Our question is simple to state: what strain along [001] under uniaxial stress brings the mean nearest-neighbour distance of Si (diamond) to 2.372 Å, to within 0.001 Å? Calculations with MACE-MPA-0 in MACE will tell us. Runs are available at -1.6, -0.8, 0, +0.8 and +1.6 % and at no other settings.

Our starting point is 0 %, which gives 2.367 Å.

A value that is too low can be corrected with some basic physics: stretching a crystal usually moves its atoms apart. So we move to +0.8 %. This gives 2.369 Å.

From a linear estimate through the last two runs we get about +2.00 %, so we run at the nearest available setting, +1.6 %. It gives 2.372 Å.

This is within the tolerance of the target, so the search ends here after three runs.

Below is the full list of runs from the steps above, kept in the order in which they were made.

| strain (%) | mean nearest-neighbour distance (Å) |
|---|---|
| 0 | 2.367 |
| 0.8 | 2.369 |
| 1.6 | 2.372 |